Which of 10 crystals of space group Pm-3m that contain oxygen has an effective electron mass of 0.47 mₑ, within 0.01 mₑ? The effective electron mass is calculated for one candidate at a time with PBEsol in VASP.

Previously calculated band gap for each candidate:

| candidate | band gap (eV) |
|---|---|
| Ca3CdO4 | 1.16 |
| Na8SeO3 | 1.56 |
| Li8Se3O | 2.33 |
| Ba4SeO3 | 1.80 |
| Ca4SeO3 | 2.59 |
| Li8SeO3 | 2.65 |
| Na8Se3O | 1.59 |
| Mg4SeO3 | 3.12 |
| CaZn3O4 | 0.66 |
| Li8Te3O | 1.42 |

Earlier results for crystals of space group Pm-3m that contain oxygen show that those with a larger band gap mostly have a larger effective electron mass. This guides the choice. First calculated: Na8SeO3, at 0.28 mₑ. This is too low, so the next candidate has a larger band gap: Li8SeO3, with 2.65 eV. It gives 0.56 mₑ. A linear estimate from the last two results gives a band gap of about 2.30 eV. The closest remaining candidate is Li8Se3O (2.33 eV), which yields 0.43 mₑ. Joining the last two results by a straight line, the target corresponds to a band gap near 2.43 eV. Next is Ca4SeO3, at 2.59 eV, giving 0.47 mₑ. This is the crystal that was looked for, after four runs.